Calculations with PBE in CP2K are used to find the biaxial strain in its plane at which the electron affinity of PtSnSe4 (single layer) comes to 4.662 eV, to within 0.005 eV. Calculations are available only at -1.2, 0, +1.2 and +2.4 %.

Starting at 0 %, the calculation gives 4.583 eV. The value is lower than the target. To establish which way to proceed, a second calculation is performed at +2.4 %, which yields 4.660 eV. This satisfies the tolerance. The search therefore ends, having required two runs in total.